Calculations with PBE+D3(BJ) in GPAW 26.7.0 were used to determine at which biaxial strain in the (0001) plane the strain normal to the plane of TaNbW2Se4S4 (P-6m2) comes to -0.20 %, within 0.04 %. Runs are available at -1.6, -0.8, +0.8 and +1.6 % and at no other settings, which means the setting in question can only be one of these.

The first run, at +1.6 %, gives -0.38 %. It is known that a crystal that is stretched in a plane usually gets thinner across it. With the current value too low, this pointed the search toward -0.8 %, and the run there gave 0.17 %. Drawing a straight line through the two most recent points puts the target at roughly +0.81 %, and the run at +0.8 %, the nearest available setting, yields -0.18 %. This satisfies the tolerance, and the search is complete.